Which of 10 crystals that contain titanium has a formation energy of -3.1778 eV/atom, to within 0.1000 eV/atom? We calculate the formation energy one candidate at a time with PBEsol in Quantum ESPRESSO. Below, each candidate is shown with its mean atomic mass, which is known beforehand.

| candidate | structure | mean atomic mass (u) |
|---|---|---|
| HfTi3Si4 | Pm | 54.3 |
| Hf2TiNb2N5 | R3m | 66.1 |
| Ba2ScTiO6 | Fm-3m | 46.3 |
| TiW3Ge8 | Pm | 98.4 |
| ZrTiPb2O6 | P4/mbm | 64.9 |
| KLaHfTiO6 | Pm | 50.0 |
| TiTaAl2 | Amm2 | 70.7 |
| MgTiO3 | R-3c | 24.0 |
| Ti4Al3Cu | I4/mmm | 42.0 |
| Hf2TiNbO8 | Cmmm | 52.1 |

In earlier results for crystals that contain titanium, a higher mean atomic mass usually came with a higher formation energy. The search makes use of this.

1. The search begins with TiW3Ge8. Its calculated formation energy is -0.1272 eV/atom.
2. We need a lower value, so we choose Hf2TiNbO8 with its lower mean atomic mass of 52.1 u. It gives -3.1971 eV/atom.

This crystal meets the target of -3.1778 eV/atom, so the search stops after two runs.